This search finds the biaxial strain in the (001) plane for which CaLiN (Pnma) reaches a mean nearest-neighbour distance of 2.190 Å, with a tolerance of 0.003 Å. Runs use PBEsol in VASP 6.6.1. Runs are possible only at -2, -1, 0, +1 and +2 %.

At +2 %, the result is 2.205 Å. The value is too high. Since stretching a crystal usually moves its atoms apart, the next run uses +1 %, which gives 2.199 Å. Not far enough yet. A run further on, at −1 %, gives 2.167 Å. The last two runs, joined by a straight line, meet the target at roughly +0.4 %. The next run is at 0 %: 2.183 Å. Look at 0 % and +1 %. No other setting lies between them. The target of 2.190 Å falls between their results. But both results miss the tolerance. So the search ends with 0 % as the closest, at 2.183 Å. Drawing a straight line between the two results gives about +0.4 %.